**A search over the biaxial strain in the (111) plane for a chosen maximum zone-centre phonon frequency without LO shift of K2NaAlF6 (Fm-3m)**

We determine, through calculations with PBEsol in the unnamed code, the biaxial strain in the (111) plane at which the maximum zone-centre phonon frequency without LO shift of K2NaAlF6 (Fm-3m) equals 579.5 cm⁻¹ within 0.9 cm⁻¹. Runs were possible at -2.25, -1.5, -0.75 and 0 % and at no other settings, which limits the question to these points.

A first calculation at 0 % gives 574.1 cm⁻¹. With the first run at a limit of the range and its value too low, the search could move in one direction only. It turned next to −0.75 %, and the result was 579.8 cm⁻¹. That is close enough to the target of 579.5 cm⁻¹, and the search is complete after two runs. An interpolation between the runs places an exact value of 579.5 cm⁻¹ at roughly −0.711 %.